Among 13 crystals of three elements, which one reaches an effective electron mass of 0.42 mₑ, within 0.02 mₑ? We calculate the effective electron mass with LDA in Quantum ESPRESSO, candidate by candidate. These calculations use structures that were relaxed with PBE+D3(BJ). The minimum direct gap of every candidate is known from earlier calculations. Here they are.

| candidate | minimum direct gap (eV) |
|---|---|
| WSeS (P6_3mc) | 1.70 |
| Al4Se3S (P3m1) | 1.97 |
| ScAlO3 (R3m) | 3.03 |
| Sn3Se4S2 (R3) | 0.73 |
| MoTeSe (P6_3mc) | 1.29 |
| ZrPtS4 (P2/m) | 0.70 |
| Ga3P3H2 (R3m) | 1.32 |
| ZnB2I8 (P-3m1) | 0.40 |
| HfSnS4 (P-3m1) | 1.46 |
| W4Te3Se5 (P3m1) | 0.98 |
| ZrNCl (R-3m) | 2.07 |
| Mg2AsI (R3m) | 0.63 |
| B4PN3 (P-6m2) | 0.31 |

The trend holds within crystals of three elements. Earlier results link a larger minimum direct gap to a larger effective electron mass in most cases. So the minimum direct gap guides the choice.

1. Starting with B4PN3, we obtain 0.07 mₑ.
2. The result is too low. HfSnS4 has a larger minimum direct gap, namely 1.46 eV. It comes out at 0.42 mₑ.

That crystal meets the target of 0.42 mₑ. The search ends after two runs.